At which strain along [110] under uniaxial stress does the minimum direct gap of SiO2 (P4_12_12) come to 5.46 eV, within 0.01 eV? This is determined here by calculations with PBE, carried out in VASP. Only the settings -2, -1, 0, +1 and +2 % were available for the runs.

Starting from -1 %, the first result is 5.53 eV. This is too high, and a single run does not show which direction to go, so a second run is made at 0 %. It gives 5.50 eV.

From the last two runs, a linear estimate puts the target at about +1.3 %. The closest setting available is +1 %, and there the result is 5.48 eV. A straight line through the last two runs reaches the target at about +2.0 %. The nearest available setting is +2 %, which gives 5.46 eV. The result lies within the tolerance, and the search is complete after four runs.

The following table gathers every run from the preceding description, in chronological order.

```
strain (%)	minimum direct gap (eV)
-1	5.53
0	5.50
1	5.48
2	5.46
```